The question is which biaxial strain in the (100) plane gives SnO2 (rutile) a band gap of 1.56 eV, to within 0.02 eV. I answered it with r2SCAN calculations in VASP. Runs are only available at -1, 0, +1 and +2 %.

Starting at +1 %: 1.62 eV.

That is too high, and one run doesn't tell which way to go, so I tried +2 %: 1.51 eV. +1 % and +2 % sit next to each other and their results straddle 1.56 eV, but both fall outside the tolerance. The nearer one is +2 %, at 1.51 eV. A linear estimate between them gives roughly +1.5 %.